What we want is the biaxial strain in the (0001) plane at which AlIn3P4 (R3m) has a mean nearest-neighbour distance of 2.4510 Å, give or take 0.0020 Å. To find it, we run PBEsol calculations in VASP 6.6.1. Here the choice is fixed in advance: a run is possible at -2, -1, 0, +1 and +2 % and at no other setting.

The first run, at -1 %, gives 2.4616 Å. Here is the reasoning. The value is too high, and stretching a crystal usually moves its atoms apart. Following that, we pick -2 % and get 2.4514 Å. That is within the tolerance, so we stop.